The task is to find which of 13 crystals of two elements has a mean nearest-neighbour distance of 2.81 Å, within 0.04 Å. The mean nearest-neighbour distance is calculated for one candidate at a time with PBE+D3(BJ) in VASP 6.6.1. The candidates and their known values of the mean atomic mass are listed below.

| candidate | mean atomic mass (u) |
|---|---|
| PtBi2 (I4/mmm) | 204.35 |
| TiCl4 (P2/c) | 37.93 |
| BaS2 (Cmce) | 67.15 |
| SnCl4 (P2/c) | 52.10 |
| WO2 (rutile) | 71.95 |
| CdBr2 (P6_3mc) | 90.74 |
| CdS (rock salt) | 72.23 |
| SnTe5 (Cmcm) | 126.12 |
| PbI2 (CdI2 type) | 153.67 |
| TeS2 (C2) | 63.91 |
| HgS (rock salt) | 116.33 |
| CsBr (CsCl type) | 106.41 |
| PdS2 (Pbca) | 56.85 |

Among crystals of two elements, a higher mean atomic mass has in earlier results mostly gone with a larger mean nearest-neighbour distance, and the selection is made accordingly.

Starting with WO2, the result was 1.98 Å.

The result falls short of the target. The next candidate is therefore PbI2, whose mean atomic mass is higher at 153.67 u. Its result was 3.24 Å.

The straight line through the two latest results met the target at a mean atomic mass of about 125.78 u, and SnTe5, at 126.12 u, was the nearest candidate left. It gave 3.05 Å.

A linear estimate from the last two results placed the target at a mean atomic mass of about 91.32 u. The nearest candidate left was CdBr2 (90.74 u), which gave 2.80 Å.

The result matches the target of 2.81 Å, so this is the crystal that was looked for. The search took four runs.